## Screening crystals of space group Pa-3 for a wanted bulk modulus

The aim is to find which of 9 crystals of space group Pa-3 has a bulk modulus of 171.52 GPa, within 5.00 GPa. The bulk modulus is calculated for one candidate at a time with PBE in VASP 6.6.1. The table below lists the volume per atom of every candidate, taken from earlier calculations.

| candidate | volume per atom (Å³) |
|---|---|
| CdS2 | 21.889 |
| RuS2 | 14.995 |
| MgTe2 | 29.887 |
| InAs | 27.042 |
| GaP | 19.182 |
| BeTe2 | 23.237 |
| PtP2 | 15.832 |
| SrTe2 | 41.812 |
| PtTe2 | 24.870 |

For crystals of space group Pa-3, earlier results show that a larger volume per atom mostly goes with a lower bulk modulus, and the choice of candidates followed this trend.

For the first candidate, MgTe2, the result is 37.97 GPa. Because this is too low, we move to a smaller volume per atom and calculate RuS2, whose volume per atom is 14.995 Å³. This gives 173.31 GPa. This crystal meets the target within the tolerance, which ended the search after two runs.